What pressure gives LuYZrTa (Pmm2) the Fermi velocity we are after

The aim here is to find the pressure at which LuYZrTa (Pmm2) has a Fermi velocity of 2.552 ×10⁵ m/s, give or take 0.020 ×10⁵ m/s, using calculations with PBE in FLEUR. The structures used here come from an earlier relaxation with r2SCAN, a different method from the one used for the values. The calculations can only be run at a fixed set of settings, however: 0, 2, 4 and 8 GPa.

A first calculation at 8 GPa comes out at 2.734 ×10⁵ m/s.

The search began at an extreme setting, and the result came out too high. That leaves settings on one side only. Trying 4 GPa next gives 2.559 ×10⁵ m/s.

That is within the tolerance, so the search stops here.